This brief records a search among 11 films that contain tellurium for an ionisation energy of 6.3 eV (tolerance 0.1 eV). Each candidate is calculated in turn with GPAW 26.7.0 at the PBE0@PBE level. The crystal structures had been relaxed beforehand with r2SCAN.

Values of the band gap, known from earlier calculations, are listed for all candidates below.

| candidate | crystal structure | film | band gap (eV) |
|---|---|---|---|
| Cd2TeSe(100) | Pmn2_1 | 4.4 Å | 3.6 |
| MgTe(110) | rock salt | 12.5 Å | 2.0 |
| ZnCd2Te2Se(010) | Imm2 | 4.4 Å | 3.0 |
| ZrGeTe4(110) | Cmc2_1 | 7.7 Å | 1.6 |
| Mg5Te3Se2(100) | C2/m | 9.2 Å | 3.0 |
| SrTe(110) | rock salt | 11.9 Å | 2.9 |
| Cd2HgTe2S(010) | Imm2 | 6.7 Å | 2.4 |
| ZnCdTe2(100) | Pmn2_1 | 6.8 Å | 3.4 |
| Mg3Zn2CdTe6(10-10) | P31m | 20.1 Å | 3.1 |
| Cs2TeI6(111) | Fm-3m | 13.4 Å | 2.8 |
| Cs2TeCl6(111) | Fm-3m | 18.1 Å | 4.2 |

Previous calculations on films that contain tellurium show that a higher ionisation energy is mostly found together with a larger band gap. The next candidate is chosen with this in mind.

The first result, for SrTe(110), is 4.9 eV. The value lies below the target. Moving to a larger band gap, the next choice is Cs2TeCl6(111) (band gap: 4.2 eV), with the result 6.9 eV. From the last two results, a straight line indicates a band gap of roughly 3.8 eV. Cd2TeSe(100), whose band gap of 3.6 eV is nearest among those left, gives 6.6 eV. The value lies above the target. Moving to a smaller band gap, the next choice is Mg3Zn2CdTe6(10-10) (band gap: 3.1 eV), with the result 6.3 eV. This is the crystal that was sought, and the search ends here.